Finding the biaxial strain in the (0001) plane at which VWMo2Se8 (P-6m2) reaches a target density

Finding the biaxial strain in the (0001) plane at which the density of VWMo2Se8 (P-6m2) is 7.29 g/cm³, within 0.01 g/cm³, took several PBE+D3(BJ) calculations in GPAW, which I describe below. I should add that I can only run the calculations at 0, +0.5, +1 and +1.5 % and at nothing in between.

To begin with I tried 0 %, which gave 7.48 g/cm³. Since the value was too high and stretching a crystal usually lowers its density, the sensible next step was +1 %. It gave 7.35 g/cm³. On a straight line through the previous two points the target falls at about +1.46 %. Taking the nearest setting, +1.5 %, gave 7.30 g/cm³. Since this lies within the tolerance, the search was complete after three runs.

To keep things in one place, I have collected all of those runs below, in the order they were made.

```json
[
  {"strain (%)": 0, "density (g/cm³)": 7.48},
  {"strain (%)": 1, "density (g/cm³)": 7.35},
  {"strain (%)": 1.5, "density (g/cm³)": 7.30}
]
```